### The pressure at which WMoO6 (Cmm2) attains a chosen band gap

For WMoO6 (Cmm2), we searched for the pressure that brings the band gap to 1.11 eV, allowing a deviation of 0.01 eV, using PBE as implemented in VASP 6.6.1. Runs are available at 0, 3, 6 and 9 GPa and at no other settings.

At 9 GPa, the starting point, the result is 1.02 eV.

Because the first run was already at a limit of the range and came out too low, the remaining choices all fall on one side. 3 GPa was next in line and produced 1.11 eV. This is within the tolerance of the target value, so the search ends here after two runs.